# Pressure as a control parameter for the lattice parameter a of TiTaNbN3 (P3m1)

This section determines the pressure at which the lattice parameter a of TiTaNbN3 (P3m1) equals 3.024 Å to within 0.003 Å, using PBEsol calculations in VASP. Only the settings 0, 5, 10 and 20 GPa are accessible to the calculations.

The search begins at 0 GPa, where the value is 3.039 Å. The current value is too high. It is known that pressure usually shortens the lattice parameters. The search therefore moves to 5 GPa, which yields 3.023 Å. The target, 3.024 Å, is thus reached within the tolerance after two runs. From interpolation between the calculated points, a value of exactly 3.024 Å corresponds to about 4.69 GPa.